### Tuning the band gap of Ba3Ti2SnO9 (Cmmm) through the biaxial strain in the (001) plane

Using VASP 6.6.1 with PBE, we search for the biaxial strain in the (001) plane at which the band gap of Ba3Ti2SnO9 (Cmmm) comes to 2.216 eV within 0.007 eV. Runs are only possible at the following settings: -2, -1, 0, +1 and +2 %.

At 0 %, the starting point, the result is 2.202 eV. This is too low, and a single run does not show which way to go, so a second run follows at +2 %. It gives 2.130 eV. The result went in the wrong direction. A run at −1 %, on the other side, gives 2.238 eV. No available setting works here. The neighbouring settings −1 % and 0 % bracket the target of 2.216 eV, yet both miss it by more than the tolerance. The closest result comes from 0 %, at 2.202 eV. Drawing a straight line between the two results puts the target at roughly −0.4 %.

For reference, every run described above is collected in the following table, in the order it was carried out.

| strain (%) | band gap (eV) |
|---|---|
| 0 | 2.202 |
| 2 | 2.130 |
| −1 | 2.238 |